Search over biaxial strain in the (001) plane for a target maximum atomic spin moment of MnCoNi2 (Pmmm)

The aim is to find the biaxial strain in the (001) plane at which MnCoNi2 (Pmmm) has a maximum atomic spin moment of 2.593 μB, within 0.010 μB. Each run is a PBEsol calculation in VASP. No settings other than -2.4, -1.6, -0.8 and 0 % can be run.

A first calculation at 0 % yields 2.676 μB.

Because the first run sat at the edge of the range and its value was too high, the search can only move in one direction. -1.6 % is next and yields 2.509 μB.

A straight line through the last two runs reaches the target at about -0.80 %. The nearest available setting is -0.8 %, which gives 2.590 μB.

This matches the target within tolerance. Three runs in total.

The following table gives all runs in the order in which they were carried out.

| strain (%) | max. spin moment of an atom (μB) |
|---|---|
| 0 | 2.676 |
| -1.6 | 2.509 |
| -0.8 | 2.590 |